**Searching crystals of space group Cmcm for a target volume per atom**

Which of 12 crystals of space group Cmcm has a volume per atom of 17.31 Å³, within 0.50 Å³? Candidates are calculated one at a time with PBE+U using VASP.

The mean atomic mass is already known for each candidate. It is listed below.

| candidate | mean atomic mass (u) |
|---|---|
| SrMn2Ru2O9 | 38.8 |
| RbLiMnO3 | 32.6 |
| NaVCdO4 | 35.8 |
| CsGd2CuS4 | 79.9 |
| Rb2KMn2O4 | 42.7 |
| CsGdHgSe3 | 121.3 |
| V2AlF9 | 25.0 |
| BaLa2Co2O7 | 53.8 |
| MnMoO3F2 | 33.8 |
| AlNi2AsO6 | 31.5 |
| Li2CrOF4 | 19.7 |
| CsK2Ni2O4 | 43.6 |

For crystals of space group Cmcm, earlier data link mean atomic mass and volume per atom. A higher mean atomic mass mostly comes with a larger volume per atom. The search follows this link.

1. The search starts with Li2CrOF4. The result is 11.91 Å³.
2. This is too low. So a crystal with a higher mean atomic mass is next: CsK2Ni2O4, with 43.6 u. It gives 17.60 Å³.

The result is within the tolerance of the target. This crystal is the answer, found after two runs.